We want to find the pressure at which YGaInN3 (C2/m) has a minimum direct gap of 2.05 eV, allowing a tolerance of 0.02 eV. The calculations use LAK in VASP. The geometries were taken from an earlier relaxation with PBEsol. Only the settings 0, 3, 6 and 12 GPa were available for the runs.

A first calculation at 0 GPa gives a value of 1.61 eV.

The starting setting was at one end of the range, and the value it produced is too low. This leaves only settings on one side to try. We therefore continue with 6 GPa, which yields 1.84 eV.

From a straight line through the latest two values, the target falls at roughly 11.5 GPa. Running the nearest setting, 12 GPa, gives 2.04 eV.

This lies within the tolerance, which completes the search.